# Mean nearest-neighbour distance of Pt (fcc) as a function of strain along [001] under uniaxial stress

At what strain along [001] under uniaxial stress is the mean nearest-neighbour distance of Pt (fcc) equal to 2.748 Å, within 0.001 Å? EAM calculations in LAMMPS 22 Jul 2025 give the answer. Runs are possible only at the following settings: -3.6, -2.4, -1.2 and 0 %.

First run: -2.4 %, result 2.755 Å.

-3.6 % comes next, because stretching a crystal usually moves its atoms apart and the value so far is too high. It gives 2.748 Å.

This meets the target of 2.748 Å within the tolerance, and the search ends after two runs.